**Fe2Ni2N (P4/mmm): adjusting biaxial strain in the (001) plane to reach a set mean nearest-neighbour distance**

At what biaxial strain in the (001) plane does Fe2Ni2N (P4/mmm) have a mean nearest-neighbour distance of 2.0374 Å, within 0.0020 Å? PBE runs in Quantum ESPRESSO 7.5 are used to find out. At -2.4, -1.2, 0, +1.2 and +2.4 % a run is possible, and at no other setting.

A first calculation at −1.2 % returns 2.0202 Å. So far the result is too low, and stretching a crystal usually moves its atoms apart. That points to 0 %, which gives 2.0369 Å. Here the search ends, since the result is within the tolerance.